Finding the biaxial strain in the (10-10) plane that gives LaCrGe3 (P6_3/mmc) the wanted in-plane stress

The question is simple to state: what biaxial strain in the (10-10) plane gives LaCrGe3 (P6_3/mmc) an in-plane stress of -3.031 GPa, to within 0.500 GPa? Calculations with PET-OMat-S in UPET provide the answer. For this question, I am limited to -3, -1.5, +1.5 and +3 %.

My first run is at +1.5 %. The result is 2.300 GPa. My result is too high at this point. Since more stretching needs more tensile stress, the next setting should be -3 %. It gives -6.540 GPa.

The linear estimate from the last two runs puts the target at about -1.2 %. The nearest setting I can use is -1.5 %, and there I get -2.957 GPa. That is close enough to the target of -3.031 GPa, and I stop after three runs.